Finding the biaxial strain in the (111) plane that gives ZnO (zinc blende) a target minimum direct gap

At which biaxial strain in the (111) plane does the minimum direct gap of ZnO (zinc blende) reach 1.672 eV, within 0.007 eV? I answer this with G0W0@PBE calculations in VASP. The geometries used here had been relaxed with PBE in advance. My calculations cover -2, -1, 0, +1 and +2 % and nothing else.

The run at -2 % comes first and gives 1.693 eV. At the extreme setting used first, the computed value is too high. The remaining settings lie on a single side, and 0 % is taken next. It gives 1.672 eV. With this, the search is done. The result is within the tolerance, and it took two runs.